# Dependence of the mean nearest-neighbour distance of Cd3SeS2 (Cm) on biaxial strain in the (100) plane

For Cd3SeS2 (Cm), the biaxial strain in the (100) plane was sought at which the mean nearest-neighbour distance equals 2.534 Å to within 0.001 Å, using VASP 6.6.1 with PBEsol. No settings other than -2.25, -1.5, -0.75 and 0 % are accessible in the calculations.

The first setting tested was 0 %, giving 2.543 Å. It is known that stretching a crystal usually moves its atoms apart. Because the current value is too high, -0.75 % was chosen next, and it yielded 2.539 Å.

A straight line through the last two runs reaches the target at about -1.69 %. The nearest available setting, -1.5 %, gave 2.534 Å. With this result inside the tolerance, the search was concluded after three runs.